The question considered here is at which biaxial strain in the (0001) plane the mean nearest-neighbour distance of AlCuC2O6 (R-3) reaches 1.4599 Å, to within 0.0006 Å. It is answered by calculations with WC in SIESTA 5.4.2. Only the settings -1.5, -0.75, 0, +0.75 and +1.5 % are accessible to calculation.

The search begins at +0.75 %, where the value obtained is 1.4583 Å.

The next run uses +1.5 % and gives 1.4611 Å. This setting was chosen because the value so far was too low, and stretching a crystal usually moves its atoms apart.

No available setting meets the tolerance. The results for +0.75 % and +1.5 %, which are neighbours, enclose the target of 1.4599 Å, and linear interpolation between them places it at about +1.18 %. The nearest result is that of +1.5 %, namely 1.4611 Å.